We want the minimum direct gap of SiGe5 (Imm2) at 0.78 eV, within 0.02 eV. Calculations with r2SCAN in the unnamed code tell us which biaxial strain in the (001) plane achieves this. The answer has to come from a fixed set of settings, because runs are possible only at -0.75, 0, +0.75 and +1.5 %.

A first calculation at 0 % gives 0.93 eV. The result is above the target. To find the direction, we run at +1.5 % as well, and obtain 0.61 eV. A straight line through the last two runs reaches the target at about +0.70 %. The nearest available setting is +0.75 %, which gives 0.78 eV. This result meets the target within the tolerance, and the search ends.